Finding the pressure that gives SiO2 (P3_121) a chosen band gap

Which pressure gives SiO2 (P3_121) a band gap of 6.486 eV, within 0.040 eV? This is found by calculation, with PBEsol in VASP. The choice is restricted to 0, 5, 10 and 20 GPa.

A first run is made at 0 GPa. It gives 5.697 eV. The first run used the setting at one end of the range, and its value was too low. Only settings on one side remain, so 10 GPa is next. It gives 6.225 eV. Right direction, too short a step. At 20 GPa, further on, the value is 6.482 eV. This is close enough, and the search ends.